Looking among crystals of space group P3m1 for one with a given band gap

To find a crystal among 11 crystals of space group P3m1 with a band gap of 0.854 eV (within 0.070 eV), I calculated candidates one at a time using optB88-vdW in SIESTA 5.4.2. All calculations start from structures already relaxed with PBE. Below is the mean atomic mass of each candidate, which is known in advance.

| candidate | mean atomic mass (u) |
|---|---|
| Si2GeC3 | 27.47 |
| Mg2CdCo3O6 | 36.15 |
| Si2SnC3 | 35.15 |
| Si2PbC3 | 49.90 |
| Si5SnC6 | 27.60 |
| AlGaInP3 | 50.74 |
| Mg2CdHg3O6 | 71.57 |
| AlGaBN3 | 24.92 |
| Si5GeC6 | 23.76 |
| InBP2 | 46.89 |
| CaZn2BiAs | 90.95 |

Earlier results for crystals of space group P3m1 show that those with a higher mean atomic mass mostly have a smaller band gap, which helps guide the choice.

The first candidate is InBP2, and its band gap comes out as 0.000 eV.

With the last result too low, Si2GeC3 follows (mean atomic mass 27.47 u, which is lower), and it gives 1.485 eV.

The last two results, joined by a straight line, reach the target at a mean atomic mass of about 35.72 u. So next is Mg2CdCo3O6, with 36.15 u, giving 0.000 eV.

A straight line through the last two results puts the target at a mean atomic mass of about 31.16 u. Of those left, Si5SnC6 comes nearest (27.60 u), and it gives 0.984 eV.

Too high. Moving to a higher mean atomic mass, the next candidate is Si2SnC3 at 35.15 u, giving 0.863 eV.

It falls within the tolerance, so the crystal has been found.